This search runs through 8 films that contain gold to find a maximum atomic spin moment of 3.9 μB, allowing 0.1 μB. Calculations with PBE in FLEUR are done for one crystal at a time. Relaxation of the structures was done separately, with PBEsol, before the present calculations.

Values of the density of states near the Fermi level from earlier calculations are given below for all candidates.

```
candidate     crystal structure                     film  DOS within 0.2 eV of the Fermi level (states/eV per atom)
BaMnAu2(110)             P4/mmm                    9.7 Å                                                      0.675
Fe2Au3(111)                   –  12 Å, Fe at the surface                                                      1.019
Ni3Au2(111)                   –  10 Å, Au at the surface                                                      1.189
TiCu2Au(110)             P4/mmm                    8.9 Å                                                      0.886
TiAu(110)                  Pmma                    7.3 Å                                                      1.006
Ni2Au3(111)                   –  12 Å, Ni at the surface                                                      1.429
MnAu2(001)               I4/mmm                   17.2 Å                                                      0.438
TiAu2(100)               I4/mmm                    8.5 Å                                                      0.840
```

The choice is guided by earlier results for films that contain gold. In these, a higher density of states near the Fermi level mostly accompanies a smaller maximum atomic spin moment.

The calculation for TiAu2(100), the first candidate, yields 0.9 μB. Since the value is too low, the search moves to a lower density of states near the Fermi level. MnAu2(001), with 0.438 states/eV per atom, gives 3.9 μB. This is the crystal sought. The search ends after two runs.